## Finding the pressure that gives Pb2NCl (R-3m) a chosen lattice parameter c

The question is which pressure brings the lattice parameter c of Pb2NCl (R-3m) to 21.95 Å, within 0.01 Å. Runs with PBE in VASP are used to find it. Runs could be carried out at 0, 1, 2 and 3 GPa and at no other setting.

At 0 GPa, the result is 22.17 Å.

The value obtained so far was too high. It is known that pressure usually shortens the lattice parameters. The next run therefore used 2 GPa, on the side this points to. It gave 22.02 Å.

A linear estimate from the last two results points to about 2.9 GPa. The run at 3 GPa, the closest available setting, gives 21.95 Å.

This value is within the tolerance. The search ends after three runs.